My aim was to find a crystal among 11 crystals of space group Cmmm with a transverse speed of sound of 3.22 km/s, allowing a deviation of 0.10 km/s. Each candidate was calculated separately with MACE-MPA-0 in MACE. The table below lists the volume per atom of each candidate, taken from earlier calculations.

| candidate | volume per atom (Å³) |
|---|---|
| BaSr2Ta3O9 | 13.63 |
| SnPb3S4 | 26.72 |
| NbAl6Mo | 15.09 |
| Co3Pd | 12.22 |
| TaW | 16.99 |
| SnPb3Te4 | 34.76 |
| TaW3Si8 | 13.71 |
| Mg5ZnO6 | 9.73 |
| Ba2SrZr2SnO9 | 14.92 |
| AlW7 | 15.82 |
| SnPb3Se4 | 29.59 |

For crystals of space group Cmmm, earlier results suggest that the transverse speed of sound is mostly lower when the volume per atom is larger. I used this rule to pick candidates. I began the search with AlW7 and obtained 2.61 km/s. This was too low, so I chose a crystal with a smaller volume per atom next: Co3Pd, whose volume per atom is 12.22 Å³. It gave 3.24 km/s. This crystal is the one I was looking for, so the search ended there.